I looked for the pressure at which TaSn2Se3S3 (P3m1) has a density of 6.332 g/cm³, within 0.010 g/cm³. The runs used PBE+D3(BJ) in VASP. Keep in mind that the settings are limited to 0, 0.5, 1 and 1.5 GPa.

I started at 0 GPa. That gave 6.157 g/cm³. So far the value is too low. Since pressure raises the density, the next setting should be 1 GPa. It gives 6.325 g/cm³. This lies within the tolerance of the target. The search took two runs.